We want to know at which pressure the Fermi velocity of TaNbSi2 (R-3m) comes to 5.3 ×10⁵ m/s, give or take 0.1 ×10⁵ m/s. The calculations were done with PBEsol in GPAW 26.7.0. Keep in mind that we can run it at 0, 5, 10 and 20 GPa, and at no other setting.

At 0 GPa, the first calculation gave 4.9 ×10⁵ m/s.
The first run was at one end of the available settings, and its result came out too low. That leaves only the settings on one side, so the next run used 5 GPa, which gives 5.0 ×10⁵ m/s.
A linear estimate from the last two runs gives about 20.0 GPa. The next run was therefore at 20 GPa, the nearest available setting, with a result of 5.3 ×10⁵ m/s.
That meets the target within the tolerance, so there was no need to go further. In all, the search used three runs.

The runs described so far are listed below in the order they were made.

```
pressure (GPa)  mean Fermi velocity (×10⁵ m/s)
0                                          4.9
5                                          5.0
20                                         5.3
```